# A search of crystals of four elements for a prescribed maximum zone-centre phonon frequency without LO shift

The question is which of 13 crystals of four elements has a maximum zone-centre phonon frequency without LO shift of 423 cm⁻¹, within 20 cm⁻¹. The maximum zone-centre phonon frequency without LO shift is calculated for one candidate at a time with PET-MAD-S 1.6 in UPET 0.3.1. The following table lists the candidates together with their bulk modulus, taken from earlier calculations.

| candidate | structure | bulk modulus (GPa) |
|---|---|---|
| Be2InCuS4 | I-42m | 84 |
| Ba2Zr2N3F3 | P4mm | 86 |
| Al2In3Sb3As2 | Imm2 | 52 |
| B4Sb2AsP | P3m1 | 128 |
| LiCuBrCl | P3m1 | 38 |
| Al3GaB2N6 | P3m1 | 232 |
| TiTaSi3Ge | C2 | 147 |
| Zn2Sn2AsP3 | C2 | 64 |
| MgSnTeSe | P3m1 | 30 |
| Zr2Ge2PI | P4mm | 46 |
| Al2GaAs2P | I-4m2 | 70 |
| K6NbVSe8 | R3 | 18 |
| Ba3HfSn2O9 | P-3m1 | 157 |

The selection relies on a trend found earlier for crystals of four elements: a higher bulk modulus mostly accompanies a higher maximum zone-centre phonon frequency without LO shift.

1. The first calculation, for Ba3HfSn2O9, yields a maximum zone-centre phonon frequency without LO shift of 782 cm⁻¹.
2. The value lies above the target. Choosing a lower bulk modulus, the next candidate is Be2InCuS4 at 84 GPa, giving 562 cm⁻¹.
3. By a linear estimate, the target corresponds to a bulk modulus of about 38 GPa. The candidate nearest to this, LiCuBrCl at 38 GPa, yields 371 cm⁻¹.
4. A linear estimate from the last two results puts the target near a bulk modulus of 51 GPa. The closest remaining candidate is Al2In3Sb3As2, with 52 GPa, which yields 333 cm⁻¹.
5. The result for Al2In3Sb3As2 moved away from the target, contrary to the rule of thumb, so the bulk modulus alone does not determine the outcome. The search continues. Being below the target, the result points to a crystal with a higher bulk modulus. For Al2GaAs2P, with 70 GPa, the calculation gives 412 cm⁻¹.

With this result the search among the crystals is complete, after five runs.